### Target band gap among crystals that contain scandium

The aim is to find, among 11 crystals that contain scandium, one with a band gap of 0.78 eV (tolerance 0.08 eV). Candidates are calculated one by one using LDA in GPAW.

The table below lists the formation energy of each candidate, taken from earlier calculations.

```
candidate   structure  formation energy (eV/atom)
ScNbSe4         P-6m2                      -0.954
Sc3AlInN5        Imm2                      -1.609
Ca2ScTaO6      P4/mmm                      -3.419
ScCuAs2        P4/nmm                      -0.781
ScGaAsP           R3m                      -0.560
ScAs        rock salt                      -1.466
YSc3Pt4Sb4      P-43m                      -1.219
ScInAg2       Heusler                      -0.401
YScIn2N4         Pmm2                      -1.072
ScInCu2O4        C2/m                      -1.972
ScB3N4          P-43m                      -0.973
```

Earlier work on crystals that contain scandium suggests that their formation energies and band gaps mostly move in opposite directions, a higher formation energy going with a smaller band gap. That guided the selection here.

A first calculation for ScGaAsP returns 0.66 eV. As the result falls short of the target, the next candidate has a lower formation energy. ScCuAs2 (-0.781 eV/atom) yields 0.00 eV. Against expectation, ScCuAs2 took the result away from the target. Clearly more than formation energy is involved. The search proceeds with the remaining candidates. With the result too low, the next choice is ScAs, which has a lower formation energy (-1.466 eV/atom). The calculation gives 0.00 eV. The value is below the target, so Sc3AlInN5 is chosen for its lower formation energy of -1.609 eV/atom. Its result is 0.75 eV. This crystal meets the target within the tolerance, and the search finished after four runs.